Runs with SevenNet-0 in SevenNet determine at which pressure the lattice parameter a of Zr2AuBiO6 (P4/mmm) equals 4.089 Å, within 0.003 Å. For this question, the workflow performs runs at 0, 1.5, 3 and 6 GPa and at no intermediate setting.

At 0 GPa, the first calculation yields 4.105 Å. The current result is too high, and pressure usually shortens the lattice parameters. The next run therefore uses 1.5 GPa and yields 4.088 Å. This value falls within the tolerance, and the search concludes. To reach exactly 4.089 Å, interpolation between the runs suggests a setting of about 1.41 GPa.